Matching a target surface energy within a set of films that contain tantalum

Which of 8 films that contain tantalum has a surface energy of 2.9 J/m², within 0.1 J/m²? The surface energy is calculated with PBEsol in GPAW 26.7.0 for one candidate at a time.

The table below lists the mean nearest-neighbour distance of every candidate, taken from earlier calculations.

```
candidate,crystal structure,film,mean nearest-neighbour distance (Å)
Ta2AlGa(110),Pmmm,4.6 Å,2.7954
ZrTaC2(11-20),R-3m,9.6 Å,2.1702
TaNbAsP(100),Imm2,6.7 Å,2.4720
HfTa2C3(001),I4/mmm,6.7 Å,2.1800
TaNbAs2(010),Imm2,5.2 Å,2.5522
Ta2C(10-10),CdI2 type,5.4 Å,2.1128
TaNb3AsP3(010),Cm,8.4 Å,2.4695
TaC(110),rock salt,6.3 Å,2.1270
```

Guide for the choice: in earlier results on films that contain tantalum, those with a larger mean nearest-neighbour distance mostly had a lower surface energy. Starting with Ta2C(10-10), the calculation gives 3.8 J/m². A candidate with a larger mean nearest-neighbour distance should bring the value down. The next one is TaNb3AsP3(010), whose mean nearest-neighbour distance is 2.4695 Å, and it gives 2.9 J/m². This crystal is the one sought. Search complete.